Crystals that contain bismuth: looking for a given mean nearest-neighbour distance

Out of 10 crystals that contain bismuth, we want one whose mean nearest-neighbour distance comes to 2.0555 Å, with a tolerance of 0.0300 Å. The mean nearest-neighbour distance is computed with PET-OMat-S in UPET 0.3.1, one candidate after another. We already know the mean atomic mass of all candidates. Here it is:

| candidate | structure | mean atomic mass (u) |
|---|---|---|
| Hg3Bi2 | P-3m1 | 203.9 |
| Ge2BiSbTe5 | Cm | 123.8 |
| LaAl2BiO6 | Fm-3m | 49.8 |
| Cd2BiAsS6 | P-31m | 70.1 |
| KBiO3 | cubic perovskite | 59.2 |
| SrZrBi2 | R-3m | 149.2 |
| Ba2Pd4Bi3P | P4mm | 135.8 |
| HfZnBi | Pmmn | 151.0 |
| Bi2O3 | Pn-3m | 93.2 |
| ZnGaHgBi2 | P2/m | 150.7 |

Earlier results for crystals that contain bismuth show that those with a higher mean atomic mass mostly have a larger mean nearest-neighbour distance. We use this to guide the choice. First we calculate Ge2BiSbTe5 and get 2.8447 Å. We are above the target. The next crystal, LaAl2BiO6, has a lower mean atomic mass (49.8 u) and gives 2.0563 Å. This crystal meets the target of 2.0555 Å within the tolerance, so we stop after two runs.